We want to find the biaxial strain in the (001) plane at which Cs2LiIrC6N6 (Fm-3m) has a volume per atom of 20.42 Å³, give or take 0.05 Å³. To get there we run MACE-MPA-0 calculations in MACE 0.3.16. Keep in mind that runs are possible only at 0, +1.2, +2.4 and +3.6 %, and at no other setting.

At 0 %, our first calculation comes out at 19.79 Å³. The value so far is too low. We know that stretching a crystal usually gives it more volume, so the next setting should be on the side this points to. That is +2.4 %, and it gives 20.39 Å³. Close enough, so no further runs are needed.